How the biaxial strain in the (111) plane sets the minimum direct gap of BP (zinc blende)

Using PBE0 in PySCF, we will search for the biaxial strain in the (111) plane at which the minimum direct gap of BP (zinc blende) comes to 4.1 eV, allowing a deviation of 0.1 eV. Before these calculations, the crystal structures had been relaxed with PBEsol. You cannot pick any value you like here. Runs are possible at -4.5, -3, -1.5 and 0 %, and at no other settings.

To begin, a run at -3 % yields 4.6 eV.

Since the result is too high and a single run cannot show the direction, we try -4.5 % next, which gives 4.2 eV. This result is close enough to the target of 4.1 eV, and the search stops here after two runs.